We search 9 crystals that contain cadmium for one with an effective hole mass of 0.235 mₑ to within 0.010 mₑ, running r2SCAN+D3(BJ) calculations in VASP one candidate at a time. The geometries used here come from an earlier relaxation with PBEsol.

The table below lists the minimum direct gap for every candidate, taken from earlier calculations.

| candidate | minimum direct gap (eV) |
|---|---|
| Cd5HgSe4S2 (P3m1) | 0.59 |
| ZnCd5Se4S2 (P3m1) | 1.18 |
| MgCd2SeS2 (I-4m2) | 1.93 |
| CdPbTe2 (P3m1) | 1.72 |
| MgZnCd2S4 (P3m1) | 2.16 |
| MgCd5Se4S2 (P3m1) | 1.35 |
| NaCdHBr2 (Pmmm) | 3.10 |
| Cs2CdSnCl6 (P4/mmm) | 1.54 |
| Cd6TeSe5 (R3) | 1.09 |

Earlier results for crystals that contain cadmium show that those with a larger minimum direct gap mostly have a larger effective hole mass. We use this to guide the choice. We start with CdPbTe2, whose effective hole mass comes out as 0.455 mₑ. That is too high, so the next candidate should have a smaller minimum direct gap: Cd6TeSe5, with 1.09 eV. It gives 0.276 mₑ. With the result above the target, the next choice is Cd5HgSe4S2, which has a smaller minimum direct gap of 0.59 eV. Its result is 0.241 mₑ. That lies close enough to 0.235 mₑ, so this is the crystal the search was meant to find.